# Determination of the biaxial strain in the (0001) plane at which Nb4PC2S (P-6m2) attains a specified strain normal to the plane

For Nb4PC2S (P-6m2), the biaxial strain in the (0001) plane is to be found at which the strain normal to the plane equals 2.316 % within 0.200 %. Runs are made with PBE in the unnamed plane-wave code. No settings other than -2.4, -1.2, +1.2 and +2.4 % are available for runs.

The first run, at +2.4 %, gives -2.123 %. So far the value is too low. It is known that a crystal that is stretched in a plane usually gets thinner across it, and the search is therefore moved to -1.2 %, where 1.194 % results. On a straight line through the last two results the target lies near -2.4 %. This is approximated by -2.4 %, which gives 2.446 %. Agreement with the target within the tolerance is reached, and the search is closed, three runs having been made.